Target volume per atom in crystals of space group I4/mmm

Which of 13 crystals of space group I4/mmm has a volume per atom within 0.60 Å³ of 11.69 Å³? Candidates are calculated one by one with r2SCAN in GPAW 26.7.0. Known values of mean atomic mass for all candidates are listed here.

| candidate | mean atomic mass (u) |
|---|---|
| BaCaPd4As4 | 90 |
| BaCaPd4Sb4 | 109 |
| BaCaPd4Bi4 | 144 |
| SrFe2P2 | 52 |
| NbPd3 | 103 |
| Al | 27 |
| CoNi2Si6 | 38 |
| Ag2PdH2 | 65 |
| Si2Sn | 58 |
| LaRh2Ge2 | 98 |
| Ba3Sr5 | 106 |
| Y2TeO2 | 67 |
| LaNi2Ge2 | 80 |

The choice is guided by earlier results for crystals of space group I4/mmm: a larger volume per atom is mostly found where the mean atomic mass is higher.

1. Starting with LaNi2Ge2, the result is 17.33 Å³.
2. Since the value is above the target, a crystal with a lower mean atomic mass is chosen next. This is Ag2PdH2 (65 u), which gives 11.63 Å³.

The value falls inside the tolerance. This is the crystal the search was for.